PtSnS4 (P2/m): biaxial strain in the (100) plane required for a target band gap

At which biaxial strain in the (100) plane does the band gap of PtSnS4 (P2/m) come to 0.69 eV, within 0.02 eV? This is determined with LDA in ABINIT 10.8.3. Before the calculations, each structure was relaxed with PBE+D3(BJ). Computations were restricted to -2, -1, 0, +1 and +2 %.

At 0 %, the first run yields 0.60 eV. The result is below the target. To find the direction, a second run is made at +1 %, which gives 0.48 eV. A linear estimate from the last two runs puts the target at about -0.7 %. The nearest setting available is -1 %, which gives 0.70 eV. This is within tolerance of the target, and the search ends.